## Search among crystals that contain boron for a target volume per atom

We look for a crystal among 13 crystals that contain boron with a volume per atom of 20.64 Å³, to within 0.30 Å³. Each run covers one candidate, with PET-OMAD-S+D3(BJ) in UPET. The mean atomic mass is available for all candidates:

```json
[
  {"candidate": "Al2GaB3N6 (Amm2)", "mean atomic mass (u)": 20.01},
  {"candidate": "AlB3Sb2As2 (Cmm2)", "mean atomic mass (u)": 56.60},
  {"candidate": "B4SbP3 (P-43m)", "mean atomic mass (u)": 32.24},
  {"candidate": "Al2B2AsP3 (Amm2)", "mean atomic mass (u)": 30.43},
  {"candidate": "GaAg2BSe4 (I-4)", "mean atomic mass (u)": 76.52},
  {"candidate": "ScAl2BN4 (P-42m)", "mean atomic mass (u)": 20.72},
  {"candidate": "AlGa3B4Sb4N4 (P-6m2)", "mean atomic mass (u)": 51.40},
  {"candidate": "AlB5P3N3 (Cm)", "mean atomic mass (u)": 18.00},
  {"candidate": "ScAlB10N12 (Imm2)", "mean atomic mass (u)": 14.51},
  {"candidate": "BaZrB2O6 (R-3)", "mean atomic mass (u)": 34.62},
  {"candidate": "Zn3GaBN4 (Cc)", "mean atomic mass (u)": 36.97},
  {"candidate": "AlB2As3 (P-3m1)", "mean atomic mass (u)": 45.56},
  {"candidate": "BaAlBO3F2 (P-62c)", "mean atomic mass (u)": 32.64}
]
```

The choice is guided by earlier results for crystals that contain boron: there, a higher mean atomic mass mostly means a larger volume per atom.

The first candidate is BaAlBO3F2, with a volume per atom of 11.66 Å³.

Too low. We move to a higher mean atomic mass and take GaAg2BSe4 (76.52 u), which gives 20.70 Å³.

The target of 20.64 Å³ is met, and the search ends with this crystal.